Our aim is to tune the pressure until the volume per atom of TaRuN2 (P-6) equals 11.119 Å³ within 0.010 Å³, with every step computed using PBE in Quantum ESPRESSO 7.5. In answering it, we can draw only on calculations at 0, 1.5, 3 and 6 GPa, the settings at which runs are possible.

Starting at 3 GPa, we obtain 11.004 Å³. The result up to this point is too low. It is known that pressure lowers the volume per atom, so the setting has to be shifted accordingly, and with 0 GPa the calculation gives 11.115 Å³. This lies within the tolerance of the target, so the search ends here.